Screening crystals that contain lanthanum for a target formation energy

We searched among 14 crystals that contain lanthanum for one with a formation energy of -2.968 eV/atom, within 0.100 eV/atom, calculating the formation energy with PBE in VASP for one candidate at a time.

The candidates and their volume per atom, taken from earlier calculations, are summarised in the following table.

| candidate | structure | volume per atom (Å³) |
|---|---|---|
| LaPd2Sb2 | P4/nmm | 23.3 |
| La12InCo6 | Im-3 | 27.7 |
| La4Fe3Sn8 | Pmm2 | 25.6 |
| LaTiPt2 | Heusler | 20.6 |
| La3Al2RuO9 | P4/mmm | 11.6 |
| LaAlO3 | I4/mcm | 11.1 |
| LaGeSn | I-4m2 | 27.8 |
| LaAs | P6_3/mmc | 36.2 |
| La2AlGaO6 | P4/mmm | 11.5 |
| La3In2Co4Sn2 | Immm | 22.5 |
| La3Mn4Pb4 | I-42m | 25.1 |
| Ba2LaNbO6 | C2/m | 16.5 |
| La2RuBiO6 | R3 | 15.2 |
| La16Mn2Al11 | P-62m | 27.9 |

Among crystals that contain lanthanum, earlier results indicate that a larger volume per atom is mostly accompanied by a higher formation energy. This relation was used to select the next candidate. For the first candidate, La3Mn4Pb4, we obtain a formation energy of -0.085 eV/atom. This is above the target, so we turned to a crystal with a smaller volume per atom, namely LaAlO3 (11.1 Å³), which gives -3.317 eV/atom. Going by a linear estimate through the last two results, the target lies at a volume per atom near 12.6 Å³. Among the remaining crystals, La3Al2RuO9 is closest with 11.6 Å³, and it gives -2.860 eV/atom. As the value lies above the target, the search continued with La2AlGaO6, which has a smaller volume per atom of 11.5 Å³ and gives -2.960 eV/atom. Its value matches the target of -2.968 eV/atom within the tolerance, so this is the crystal that was sought.